**Searching films with (10-10) faces for a wanted surface energy**

The goal is to find, among 12 films with (10-10) faces, one with a surface energy of 2.774 J/m² to within 0.100 J/m². We compute the surface energy candidate by candidate, using PET-OMAD-S in UPET. Here is the mean nearest-neighbour distance for every candidate, taken from earlier calculations:

```
candidate        crystal structure    film  mean nearest-neighbour distance (Å)
Ru(10-10)                      hcp   4.6 Å                               2.5612
AlN(10-10)                wurtzite  10.9 Å                               1.8420
Na2AgSn(10-10)            P6_3/mmc  12.6 Å                               2.9314
Zr2AlC(10-10)             P6_3/mmc  14.2 Å                               2.4080
Pb2SeS(10-10)                 R-3m   6.1 Å                               2.7529
AuPd(10-10)                   R-3m   4.9 Å                               2.6795
ZrTi2N3(10-10)               P-3m1   5.3 Å                               1.9463
CdSn3Se4(10-10)               R-3m   3.6 Å                               2.6571
ZrTa2N3(10-10)               P-62m   9.2 Å                               2.0570
WN(10-10)                 wurtzite   7.5 Å                               1.9812
AlIn2P3(10-10)               P-3m1   9.9 Å                               2.4980
Al2PN(10-10)                  R-3m   4.6 Å                               2.0076
```

Earlier results for films with (10-10) faces show that those with a larger mean nearest-neighbour distance mostly have a lower surface energy, so we use that to choose. We start with AlIn2P3(10-10), whose surface energy comes out as 0.751 J/m². The result lies below the target. The next candidate therefore has a smaller mean nearest-neighbour distance, namely ZrTi2N3(10-10) at 1.9463 Å, and gives 3.038 J/m². Taking a straight line through the last two results, the target lands at a mean nearest-neighbour distance near 2.0100 Å, so we try Al2PN(10-10), at 2.0076 Å, and get 0.952 J/m². This undershoots. The search turns to WN(10-10), whose mean nearest-neighbour distance is smaller at 1.9812 Å. The result is 1.547 J/m². So this is where the search ends up after four runs. From the results so far and the rule we used to steer it, the crystal we want should have a mean nearest-neighbour distance between 1.9463 Å and 1.9812 Å, with 2.774 J/m² as the goal. None of the candidates we haven't tried yet falls inside that range. The closest result was for ZrTi2N3(10-10), at 3.038 J/m².